To see where the volume per atom of WN (WC type) comes to 10.314 Å³ within 0.020 Å³, I varied the biaxial strain in the (0001) plane and calculated each case with SevenNet-l3i5 in SevenNet. Any run I do has to be at one of -1.6, -0.8, 0, +0.8 and +1.6 %, as no other settings are possible.

My first run, at +0.8 %, gave 10.476 Å³. The last result was too high, and since stretching a crystal usually gives it more volume, 0 % was the sensible next setting. That run gave 10.393 Å³. The last two runs, joined by a straight line, point to about -0.76 %. I went with -0.8 %, the closest I could do, which gave 10.306 Å³. Close enough to the target, so I stopped here.